This section determines the biaxial strain in the (11-20) plane at which AlB3N4 (P3m1) attains an in-plane stress of 14.9 GPa, within 2.0 GPa, using PBE calculations carried out in VASP. Calculations are available at -2, -1, +1 and +2 % and at no other settings.

Starting at -1 % gives a value of -8.0 GPa. The value so far is too low. Since more stretching needs more tensile stress, the next setting is +2 %, which gives 14.2 GPa. With this result inside the tolerance, the search stops here, having taken two runs.